Which share of Se replaced by S gives InSe (rock salt) a density of 6.8 g/cm³, within 0.1 g/cm³? Each run is an LDA calculation in CP2K. Calculations can be done at 0, 25, 50, 75 and 100 % only.

Initial setting 100 % gives 5.7 g/cm³. With the first run at one end of the range and its value too low, there is only one direction left to search. 75 % comes next and yields 6.0 g/cm³.

Drawing a straight line through the last two results gives about 8 %. 0 % is the nearest setting and yields 6.7 g/cm³. That is near enough to 6.8 g/cm³, so the search ends after three runs.